This search looks for the pressure at which the volume per atom of In3Sb2As (Imm2) comes to 33.377 Å³, within 0.100 Å³, using PET-OMat-S in UPET 0.3.1. The search is limited to the settings 0, 1, 2 and 4 GPa.

We start at 0 GPa and obtain 34.084 Å³. Because pressure lowers the volume per atom, a result that is too high points to 2 GPa as the next setting. That run gives 32.635 Å³. A straight line through the last two runs reaches the target at about 1.0 GPa. The nearest available setting is 1 GPa, which gives 33.327 Å³. This value falls within the tolerance, and the search concludes.